**Finding a crystal with a set density of states near the Fermi level among crystals of space group P4mm**

Candidates: 8 crystals of space group P4mm. Wanted: a density of states near the Fermi level of 0.33 states/eV per atom, allowing 0.01 states/eV per atom. Each is calculated in turn with LDA (VWN) in FLEUR. Before these runs the structures were relaxed with a different method, r2SCAN. Each candidate's mean atomic mass, known beforehand, is listed below.

```
candidate,mean atomic mass (u)
NbAlRhRu,81
Al2CuRh,55
TaAlRhRu,103
Nb2Cr2CN,53
NbSnPb2O6,72
Al2NiCu,44
Al2CuIr,77
TiTaNb2Cu4,84
```

Past results for crystals of space group P4mm: where the mean atomic mass is higher, the density of states near the Fermi level is mostly higher too. Choosing candidates on that basis.

First candidate: Al2CuRh, density of states near the Fermi level 0.42 states/eV per atom.

Result above target. Next candidate Al2NiCu, whose mean atomic mass of 44 u is lower. It gives 0.31 states/eV per atom.

A straight line through the last two results puts the target at a mean atomic mass of about 46 u. Nearest of those left is Nb2Cr2CN, at 53 u, and it gives 0.42 states/eV per atom.

Stopping the search here. Judging by the results and the rule behind the search, the wanted mean atomic mass should lie between 44 u and 53 u, and there is no untried candidate in that range. Closest so far is Al2NiCu at 0.31 states/eV per atom, against a target of 0.33 states/eV per atom.